The aim is to find the biaxial strain in the (001) plane at which Li2MnCoAs2 (P-4m2) attains a mean nearest-neighbour distance of 2.5039 Å, to within 0.0010 Å. Calculations with MACE-MPA-0 in MACE provide the answer. Runs are available at -2.4, -1.2, 0, +1.2 and +2.4 % and at no other settings.

The first run, at 0 %, gives 2.5122 Å. The current result is too high, and stretching a crystal usually moves its atoms apart. The next run therefore uses −1.2 % and yields 2.5040 Å. This is within the tolerance of the target value, so the search ends.